## A target lattice parameter a among crystals of space group F-43m that contain selenium

Calculations with PBEsol, run in the unnamed plane-wave code, are used here to find which of 12 crystals of space group F-43m that contain selenium has a lattice parameter a of 10.408 Å, within a tolerance of 0.040 Å, testing one candidate at a time. Each candidate comes with a known mean atomic mass, as listed here.

```
candidate    mean atomic mass (u)
LiInCo4Se8                     71
Cu8Se3O                        63
V4InAuSe8                      82
Cr4GaSe8                       70
Ga5CuSe8                       75
LiAlCo4Se8                     64
Ta4FeTe4Se4                   124
LiAlFe4Se8                     64
Ta4AlTe4Se4                   121
Cu8SeSO2                       54
Ga4InAuSe8                     87
InFe4AuSe8                     83
```

For crystals of space group F-43m that contain selenium, earlier results suggest a useful rule: where the mean atomic mass is higher, the lattice parameter a is mostly larger too. This helps decide which candidate to try.

Starting with Cr4GaSe8, we find a lattice parameter a of 9.790 Å.

The result is below the target. Turning to a crystal with a higher mean atomic mass, we pick Ga4InAuSe8 (87 u) and get 10.870 Å.

Joining the last two results with a straight line points to a mean atomic mass near 80 u. The closest remaining candidate is V4InAuSe8, at 82 u, which yields 10.649 Å.

A linear estimate from the two latest results suggests a mean atomic mass of roughly 77 u. Among those not yet tried, Ga5CuSe8 is nearest, with 75 u. Its result is 10.613 Å.

This is too high, so the next candidate should have a lower mean atomic mass: LiInCo4Se8, with 71 u. It gives 10.207 Å.

After five runs, the search comes up empty. The results point to a mean atomic mass somewhere between 71 u and 75 u for the wanted crystal, but no remaining candidate has one there. The nearest was LiInCo4Se8, at 10.207 Å.